**How biaxial strain in the (0001) plane controls the volume per atom of GaAlN2 (P3m1)**

We look for the biaxial strain in the (0001) plane that gives GaAlN2 (P3m1) a volume per atom of 11.07 Å³, to within 0.03 Å³. Each run is a PET-MAD-S 1.6 calculation in UPET. We may pick from -2, -1, 0, +1 and +2 %. No other setting can be run.

First try: 0 %. This gives 10.90 Å³.
Our value is too low. Because stretching a crystal usually gives it more volume, the search moves toward +2 %. That run gives 11.22 Å³.
The linear estimate from the last two runs is +1.1 %. Nearest to that is +1 %, which gives 11.06 Å³.
At +1 %, the result of 11.06 Å³ meets the target. In total, three runs were made.